Using VASP with PBEsol, a series of runs is made to locate the share of As replaced by P at which the lattice parameter a of TaAs2 (C2/m) matches 9.344 Å to within 0.003 Å. The available runs are restricted to 0, 4.17, 8.33 and 12.5 %.

A first calculation at 8.33 % returns 9.290 Å. That is too low, but which way to go is not yet known from one run. A trial at 4.17 % gives 9.317 Å. The last two points, joined by a straight line, meet the target at around 0.0 %. Taking the nearest available setting, 0 %, the result is 9.345 Å. This is within tolerance of the target, so the search ends here.

A summary of the runs, in the order in which they were undertaken, is given in the following table.

```
share replaced (%)  a (Å)
8.33                9.290
4.17                9.317
0                   9.345
```